At which pressure does the mean nearest-neighbour distance of Ba2HfTiO6 (P4mm) reach 2.1110 Å, within 0.0030 Å? Calculations with MACE-MPA-0 in MACE answer this. The possible settings are 0, 5, 10 and 20 GPa, and no others.

The first run, at 0 GPa, gives 2.1598 Å. The current value is too high. Pressure usually brings the atoms closer together, so 10 GPa is the next choice, and it gives 2.1302 Å. From a straight line through the last two runs, the estimate is 16.5 GPa. The run at 20 GPa, nearest to it, gives 2.1096 Å. That matches 2.1110 Å within tolerance, so the search stops here, after three runs.